**Target effective electron mass in crystals that contain zinc: candidate search**

Target: an effective electron mass of 0.28 mₑ, within 0.01 mₑ, among 10 crystals that contain zinc. Candidates are calculated one at a time with PBEsol in VASP. Structures: relaxed with PBE prior to these calculations.

Earlier calculations give the following values of minimum direct gap for the candidates.

| candidate | structure | minimum direct gap (eV) |
|---|---|---|
| MgZnSi2O6 | R3 | 4.36 |
| Zn2GaIn3O8 | Cm | 0.71 |
| NbVZnCdO7 | P1 | 2.81 |
| Zn2GeSnN4 | Pc | 0.74 |
| MgZnCdTe3 | P3m1 | 0.89 |
| Zn6Te2SeS3 | P31m | 0.56 |
| Zn3As2O8 | C2/c | 2.21 |
| Zn3P2O8 | C2/c | 3.33 |
| Zn3Sb2O8 | C2/c | 1.31 |
| MgZnSi4O10 | Amm2 | 4.21 |

Earlier results for crystals that contain zinc show that those with a larger minimum direct gap mostly have a larger effective electron mass. This guides the choice of candidates.

Candidate 1, Zn3As2O8: effective electron mass 0.35 mₑ.

Above target. Zn3Sb2O8, whose minimum direct gap is smaller at 1.31 eV, gives 0.29 mₑ.

This meets the target. Result: Zn3Sb2O8, 0.29 mₑ, after two runs.